To find a crystal among 9 crystals that contain indium with a transverse speed of sound of 2.8 km/s (within 0.1 km/s), candidates were calculated one after another at the SevenNet-0 level using SevenNet. For each candidate, the table below gives the mean nearest-neighbour distance obtained in earlier calculations.

| candidate | structure | mean nearest-neighbour distance (Å) |
|---|---|---|
| Ga5InP6 | R3 | 2.3969 |
| In3Sb2P | I-4m2 | 2.7443 |
| In2CdAg5 | I4/mmm | 3.0030 |
| CaInAsO | P6_3mc | 2.3098 |
| In6AsP5 | C222 | 2.5839 |
| ScGaIn2O6 | R3 | 2.0665 |
| In2SiGeO7 | Cm | 1.7723 |
| AlInO3 | R3 | 1.9712 |
| ZnIn4HgO8 | F-43m | 2.1641 |

Earlier results for crystals that contain indium show that those with a larger mean nearest-neighbour distance mostly have a lower transverse speed of sound. This guides the choice among the candidates.

The search starts with In6AsP5, which yields a transverse speed of sound of 2.4 km/s. With the result below the target, we turned to Ga5InP6, whose mean nearest-neighbour distance of 2.3969 Å is smaller, and found 2.7 km/s. With this result, the search has found the crystal it was looking for, after two runs.